To find the share of P replaced by Sb that brings the mean nearest-neighbour distance of GaP (wurtzite) to 2.565 Å within 0.010 Å, a series of HSE06 calculations was run in VASP 6.6.1. Calculations are, however, available only at 0, 25, 50, 87.5 and 100 %, so the answer must be drawn from these settings alone.

The calculation at 25 % returns 2.404 Å.

As the value is below the target and the direction is not yet known, a second point is taken at 0 %, giving 2.361 Å.

Since the previous step led away from the target, the setting is taken to 50 % on the other side, where the result is 2.442 Å.

The change was in the right sense but too small, and 87.5 %, beyond the last setting, is tried next. This yields 2.563 Å.

This agrees with the target of 2.565 Å to within the tolerance, and the search ends after four runs.